I wanted the biaxial strain in the (0001) plane at which MgI2 (R-3m) has a mean nearest-neighbour distance of 2.911 Å, to within 0.003 Å. To find it, I ran PBE+D3(BJ) in VASP. The only settings available for runs are -1.5, 0, +1.5 and +3 %.

The first run, at +1.5 %, gives 2.927 Å.
The result so far is too high. Since stretching a crystal usually moves its atoms apart, I moved to 0 %, which gives 2.911 Å.
This meets the target of 2.911 Å within the tolerance, and I stopped after two runs.